### The band gap of crystals of two elements: looking for a match

Among 12 crystals of two elements, the search is for a crystal with a band gap of 1.43 eV, allowing 0.20 eV. Each candidate's band gap is computed in turn with r2SCANh in VASP. The geometries were not optimised in these calculations but taken from an earlier relaxation with PBE.

Each candidate's mean atomic mass is known from the outset and appears in the table below.

| candidate | structure | mean atomic mass (u) |
|---|---|---|
| TiO2 | P4_2/mnm | 26.62 |
| Si7Ge | I-42m | 33.65 |
| InP | wurtzite | 72.90 |
| ZrO2 | P4_2/mnm | 41.07 |
| MoO3 | P6/mmm | 35.99 |
| GeO2 | P4_12_12 | 34.88 |
| Si7Ge | P-43m | 33.65 |
| InAs | wurtzite | 94.87 |
| InSb | wurtzite | 118.29 |
| HgTe | zinc blende | 164.09 |
| InN | wurtzite | 64.41 |
| WO3 | P6/mmm | 57.96 |

Earlier results for crystals of two elements show that those with a higher mean atomic mass mostly have a smaller band gap, and this guides the choice among the candidates.

The first calculation, for InAs, yields 0.37 eV.

With the value below the target, InN is chosen for its lower mean atomic mass of 64.41 u. Its result is 0.56 eV.

Too low, then. Moving to a lower mean atomic mass leads to ZrO2 (41.07 u), for which the calculation returns 4.95 eV.

Linear estimation gives a mean atomic mass of about 59.78 u for the target. Among the candidates left, WO3 lies nearest at 57.96 u, and its result is 1.56 eV.

That matches the target of 1.43 eV, so this crystal is the one being looked for.